Which of these 10 crystals of space group P2 has a bulk modulus of 68.61 GPa, within 4.00 GPa? The bulk modulus is calculated for one candidate at a time with MACE-MPA-0+D3(BJ) in MACE 0.3.16.

For reference, the table below gives the formation energy of the candidates, taken from earlier calculations.

\begin{tabular}{lr}
\hline
candidate & formation energy (eV/atom) \\
\hline
La2TaNbO8 & -3.3897 \\
AlGa5SbAs5 & -0.2899 \\
K5NaSb2O8 & -1.8039 \\
ZrTiCl8 & -1.8828 \\
Sc2TaNbO8 & -3.3190 \\
Y2TaNbO8 & -3.3977 \\
LuScTa2O8 & -3.4631 \\
K3Na3Sb2O8 & -1.8070 \\
TaNbAl2O8 & -3.0440 \\
KNa5Sb2O8 & -1.8892 \\
\hline
\end{tabular}

We can use a trend seen before in crystals of space group P2: a higher formation energy mostly comes with a lower bulk modulus. It points to the next candidate.

The search opens with Sc2TaNbO8, whose bulk modulus is 166.34 GPa.

Since the result is too high, we turn to K5NaSb2O8, which has a higher formation energy (-1.8039 eV/atom). It gives 56.97 GPa.

Drawing a straight line through the last two results, the target should lie near a formation energy of -1.9651 eV/atom. The closest remaining candidate is KNa5Sb2O8 (-1.8892 eV/atom), which gave 71.20 GPa.

Found it after three runs. The search ends.